Using r2SCAN in VASP, we look for the biaxial strain in the (0001) plane that brings the in-plane stress of LaPt3B (P6/mmm) to -3.10 GPa, within 0.50 GPa. Keep in mind that the settings are fixed in advance. Only -1.6, -0.8, +0.8 and +1.6 % can be used.

A first calculation at +0.8 % yields 2.62 GPa. At this point the value is too high. It is known that more stretching needs more tensile stress, so the search moves to -0.8 %. The result there is -2.81 GPa. This meets the tolerance, and the search finishes.